At which biaxial strain in the (010) plane does the strain normal to the plane of Ge3SnTe2Se2 (Cm) reach -4.478 %, within 0.300 %? Calculations with PBEsol in the unnamed plane-wave code are used to find it. The available settings are -2.4, -1.2, +1.2 and +2.4 %, and runs at any other setting are not possible.

Run 1, at -1.2 %: 0.269 %.

Because a crystal that is stretched in a plane usually gets thinner across it, a value that is too high calls for a move toward +2.4 %. That run gives -4.303 %.

At +2.4 %, the result is -4.303 %, which meets the target of -4.478 %. This took two runs.